**Finding the pressure at which HfB2 (P6/mmm) reaches a target lattice parameter a**

Calculations with r2SCAN in VASP are used to find the pressure that brings the lattice parameter a of HfB2 (P6/mmm) to 3.1254 Å, within 0.0020 Å. Calculations can be done at 0, 2.5, 5 and 10 GPa and at no other setting.

The first run, at 0 GPa, gives 3.1331 Å. It is known that pressure usually shortens the lattice parameters. With the current value too high, the search continues at 5 GPa, which yields 3.1154 Å.

A linear estimate from the last two runs puts the target at about 2.2 GPa. The nearest available setting, 2.5 GPa, gives 3.1241 Å. With 3.1241 Å at 2.5 GPa, the target of 3.1254 Å is met after three runs.